**Dependence of the volume per atom of TaNbAs2 (Imm2) on biaxial strain in the (100) plane**

The question is which biaxial strain in the (100) plane gives TaNbAs2 (Imm2) a volume per atom of 17.404 Å³, allowing 0.020 Å³. It is settled by PBEsol calculations in VASP 6.6.1. Runs exist for 0, +0.8, +1.6 and +2.4 % only.

At 0 %, the starting point, the result is 17.118 Å³. At this point the value is too low. From physics, stretching a crystal usually gives it more volume, so +1.6 % comes next, with a result of 17.416 Å³. That result meets the target of 17.404 Å³ within the tolerance, so no further runs are needed. By interpolation, the setting for exactly 17.404 Å³ is about +1.536 %.